Finding the biaxial strain in the (100) plane that gives ZrTiO4 (Cmmm) a chosen mean nearest-neighbour distance

Here the biaxial strain in the (100) plane serves as the setting to be tuned. The goal is a mean nearest-neighbour distance of 2.0102 Å for ZrTiO4 (Cmmm), within 0.0009 Å, as calculated with PBE in VASP 6.6.1. Each calculation must use one of the settings -1.6, -0.8, 0, +0.8 and +1.6 %. Settings outside this list are not available.

A first calculation is made at 0 %. It yields 2.0064 Å. The last result was too low. The correction follows from the fact that stretching a crystal usually moves its atoms apart. The next run was made at +0.8 %. This gave 2.0106 Å. With this result, the target of 2.0102 Å is met within the tolerance. The search is complete.